### Crystals of space group Cm: looking for a chosen band gap

Using LDA in CP2K, we go through 12 crystals of space group Cm one by one, looking for a band gap of 0.32 eV within 0.07 eV. Before these calculations, all structures were relaxed with PBE.

For every candidate, the mean atomic mass is known in advance. Here they are:

\begin{tabular}{lr}
\hline
candidate & mean atomic mass (u) \\
\hline
AlGa2InO6 & 38 \\
GaIn3Sb4 & 113 \\
Zn4CdSnO6 & 49 \\
ZrSiC2 & 36 \\
YAlGa2N4 & 39 \\
AlGa5P2N4 & 41 \\
Zn4B3SbO10 & 32 \\
Cd4B3SbO10 & 42 \\
Ge2Sb2Te5 & 114 \\
AlB6Sb7 & 67 \\
GaInO3 & 47 \\
Cd5Te3Se2 & 110 \\
\hline
\end{tabular}

In earlier results for crystals of space group Cm, the ones whose mean atomic mass is higher mostly have a band gap that is smaller, so the mean atomic mass is a useful guide here.

First up is Cd4B3SbO10, with a band gap of 1.63 eV. The result is too high, so the next mean atomic mass should be higher. Cd5Te3Se2 has 110 u. It gives 0.17 eV. That is too low, so a crystal with a lower mean atomic mass is next: AlB6Sb7, whose mean atomic mass is 67 u. It gives 0.25 eV. This is the crystal we were looking for, so the search stops here.